### Choice of pressure for a target volume per atom of Sb2TeSe2 (R-3m)

We search for the pressure that brings the volume per atom of Sb2TeSe2 (R-3m) to 29.3 Å³, within 0.1 Å³, using rVV10 calculations in the unnamed plane-wave code. Only the settings 0, 0.5, 1 and 2 GPa are accessible to the calculations.

The run at 0.5 GPa comes first and gives 29.7 Å³.

The value so far is too high. Since pressure lowers the volume per atom, the next setting is 1 GPa, which gives 29.3 Å³. This is within tolerance of the target, 29.3 Å³, and the search ends after two runs.